To find the biaxial strain in the (100) plane at which the in-plane stress of TiO2 (I4_1/amd) comes to 1.266 GPa (within 0.300 GPa), I ran CHGNet 0.3.0 calculations in the chgnet package. The available runs are at -1.6, -0.8, +0.8 and +1.6 %, and computing at any other setting was not possible.

First try: +1.6 %, which gives 2.857 GPa. Given that more stretching needs more tensile stress and that the result is too high, −0.8 % is next. That run returned −1.700 GPa. From a linear estimate through the last two runs, the target should be near +0.76 %. The closest available setting, +0.8 %, gives 1.412 GPa. With that, the target is met within tolerance and no further runs are needed.